I sought the shear strain between [110] and [001] at which the band gap of CaO (rock salt) reaches 5.162 eV within 0.004 eV, using HSE06 calculations in Quantum ESPRESSO. I took the crystal structures from earlier relaxations performed with r2SCAN. Calculations can be carried out only at the following settings: 0, +1.5, +3 and +4.5 %.

The initial calculation at 0 % resulted in 5.255 eV. Starting from an extreme setting gave a value that was too high. With every remaining setting on one side, +1.5 % was tried next, and the result was 5.228 eV. A straight line through the last two runs reaches the target at about +5.2 %. The nearest available setting is +4.5 %, which gave 5.165 eV. With this value inside the tolerance, I stopped the search after three runs in total.